Target: a Drude plasma energy of 7.202 eV, within 0.100 eV. Candidates: 11 crystals of space group Cmmm. Method: PBEsol in Quantum ESPRESSO, one crystal per run. For each candidate we already have the volume per atom from previous calculations, as listed here:

```
candidate  volume per atom (Å³)
TiAl2W                   15.218
CrMo                     13.368
TaW                      16.469
NbW                      16.392
TaW3                     16.065
TaMo3                    15.854
VW                       14.322
TiW                      15.642
TiTaAl2                  16.003
NbMo                     16.236
TaNb                     17.558
```

In earlier results for crystals of space group Cmmm, candidates with a larger volume per atom mostly showed a higher Drude plasma energy. That trend guides the selection here.

First up is TiAl2W, with a calculated Drude plasma energy of 4.838 eV.

That is below the target, so the next candidate should have a larger volume per atom: TaNb, whose volume per atom is 17.558 Å³. It gives 8.844 eV.

A straight line through the last two results suggests a volume per atom near 16.599 Å³. TaW, at 16.469 Å³, is the nearest remaining candidate and yields 7.941 eV.

The last two results, joined by a straight line, indicate a volume per atom of about 15.578 Å³. The next candidate is therefore TiW, whose volume per atom of 15.642 Å³ is closest, and the calculation gives 7.037 eV.

According to a straight line through the two most recent results, the target corresponds to a volume per atom of about 15.793 Å³. The candidate closest to this value is TaMo3, with 15.854 Å³, and it produces 7.193 eV.

That meets the requirement, and this crystal is the one the search was after. The search took five runs.